# Finding the strain along [100] under uniaxial stress that gives HfTi2C3 (C2/m) a target mean nearest-neighbour distance

Here the goal is a mean nearest-neighbour distance of 2.1821 Å for HfTi2C3 (C2/m), to within 0.0006 Å, by adjusting the strain along [100] under uniaxial stress. I did the calculations with PBE in GPAW. My runs are limited to -2, -1, 0, +1 and +2 %, with nothing in between.

First I tried 0 %. That gives 2.1877 Å. The current value is too high. I went to -2 % because stretching a crystal usually moves its atoms apart, and that run returned 2.1818 Å. Since this is within the tolerance, I ended the search here.